Using VASP with PBE, we go through 12 crystals that contain oxygen, one at a time, to find a maximum zone-centre phonon frequency without LO shift of 773.66 cm⁻¹ within 30.00 cm⁻¹. The table below lists the mean nearest-neighbour distance for every candidate, taken from earlier calculations.

| candidate | mean nearest-neighbour distance (Å) |
|---|---|
| BaCO3 (R3m) | 1.595 |
| CeO2 (rutile) | 2.269 |
| SiGe2PbO8 (P2) | 1.854 |
| AlGaO3 (R-3c) | 1.860 |
| YInSi2O7 (C2) | 1.747 |
| TaAlPb2O6 (P4/mmm) | 2.107 |
| RbBe2BO3F2 (R32) | 1.624 |
| Mg2ZnO3 (P-6m2) | 2.029 |
| KNaNbSbO6 (Pmmm) | 2.157 |
| Y2Hf2O7 (Fd-3m) | 2.128 |
| Zn3CdO4 (Cm) | 2.029 |
| Nb2CO (P3m1) | 2.024 |

Earlier results give us a hint for crystals that contain oxygen. Those whose mean nearest-neighbour distance is larger mostly have a maximum zone-centre phonon frequency without LO shift that is lower, so we pick candidates with that in mind.

For Mg2ZnO3, the first candidate, we obtain 570.04 cm⁻¹.

Too low. We move to AlGaO3, whose mean nearest-neighbour distance is smaller at 1.860 Å, and get 688.70 cm⁻¹.

A linear estimate from the last two results points to a mean nearest-neighbour distance near 1.739 Å. Among those left, YInSi2O7 is closest with 1.747 Å, and its result is 1049.73 cm⁻¹.

From a straight line through the last two points, the target should sit at a mean nearest-neighbour distance of about 1.833 Å. SiGe2PbO8, at 1.854 Å, is the closest one left and gives 770.82 cm⁻¹.

That lies close enough to 773.66 cm⁻¹, so this is the crystal the search was meant to find.